# How the biaxial strain in its plane changes the mean nearest-neighbour distance of NbSeS (single layer)

In this example we search for a value of the biaxial strain in its plane. At that value, the mean nearest-neighbour distance of NbSeS (single layer) should be 2.5062 Å, give or take 0.0010 Å. We use PBEsol in GPAW for every run. Only the following settings can be chosen for a run: 0, +1, +2 and +3 %.

Let us start with 0 %. The result is 2.4985 Å.

The current value is too low. Here the physics helps, since stretching a crystal usually moves its atoms apart. The next setting is therefore +1 %. It gives 2.5060 Å.

The result is close enough to the target of 2.5062 Å. We can stop the search now.